The task is to find the pressure at which SnPbO3 (cubic perovskite) has a lattice parameter a of 3.9931 Å, within 0.0030 Å. The runs use LDA in Quantum ESPRESSO 7.5. The set of possible settings is fixed. It consists of 0, 2.5, 5 and 7.5 GPa.

The first run is at 0 GPa. It gives 4.0380 Å. Because pressure usually shortens the lattice parameters and the current value is too high, the next setting to try is 5 GPa. This yields 4.0023 Å. Not far enough yet. Continuing in the same direction, the run at 7.5 GPa gives 3.9862 Å. The search ends without a match. The target 3.9931 Å falls between the results for 5 GPa and 7.5 GPa, two neighbouring settings. Neither lies within the tolerance. 7.5 GPa comes closest, at 3.9862 Å. Linear interpolation puts the target near 6.4 GPa.